### Tuning the density of CdSe (zinc blende) by strain along [110] under uniaxial stress

Calculations with SevenNet-l3i5 in SevenNet were used to determine the strain along [110] under uniaxial stress for which CdSe (zinc blende) reaches a density of 5.359 g/cm³, within 0.005 g/cm³. The available runs are restricted to -3, -1.5, 0, +1.5 and +3 %, and intermediate settings were not computed.

Starting at 0 %, we obtain 5.308 g/cm³. The value so far is too low, and since stretching a crystal usually lowers its density, the next run moved to -3 %, which gave 5.361 g/cm³. This lies within the tolerance around the target of 5.359 g/cm³, so the search ends after two runs. Between the runs, an interpolation places the exact value of 5.359 g/cm³ at roughly -2.89 %.